Which of the crystals of space group Cm has the wanted mean nearest-neighbour distance

Our search covers 12 crystals of space group Cm. The target is a mean nearest-neighbour distance of 2.57 Å with a tolerance of 0.04 Å. Each step is one calculation with MACE-MPA-0 in MACE. The mean atomic mass is already known for every candidate. It is listed below.

```
candidate      mean atomic mass (u)
BiSb3Te4Se2                  124.26
SiGe2PbS5                     60.09
Ni3Sn2Sb2                     93.86
Al3B3Bi2SbAs3                 73.16
Al4GaAsP4                     37.65
Ga2InBN4                      40.14
Li4SiGeO6                     18.71
In6Sb3As2P                   102.92
AlGa3O6                       33.21
Si4Sn5C3                      61.83
Mg3Hg3Se4S2                   87.89
GeB4                          23.17
```

Among crystals of space group Cm, a higher mean atomic mass has mostly gone with a larger mean nearest-neighbour distance in earlier results. This helps us decide which candidate to try. We begin with In6Sb3As2P. Its mean nearest-neighbour distance comes out as 2.78 Å. We are above the target, so the next crystal should have a lower mean atomic mass. Mg3Hg3Se4S2 fits, with 87.89 u, and gives 2.56 Å. We stop at Mg3Hg3Se4S2. Its value of 2.56 Å meets the target of 2.57 Å, after two runs in total.